Our question concerns TaVO5 (I4mm): for which pressure is its lattice parameter a equal to 5.1469 Å, within a tolerance of 0.0020 Å? We answer it by calculation, using UPET with PET-OMat-S+D3(BJ). It should be kept in mind that runs are possible at 0, 2, 4 and 6 GPa and at no other settings.

We begin at 2 GPa and obtain 5.1424 Å.

The value so far is too low. We know that pressure usually shortens the lattice parameters, so the next setting to try is 0 GPa. It gives 5.1517 Å. This search finds no suitable setting. The target of 5.1469 Å lies between the results of the neighbouring settings 0 GPa and 2 GPa, and both are outside the tolerance. The result of 2 GPa, 5.1424 Å, is the closer one. If we draw a straight line between the two results, it reaches the target at about 1.0 GPa.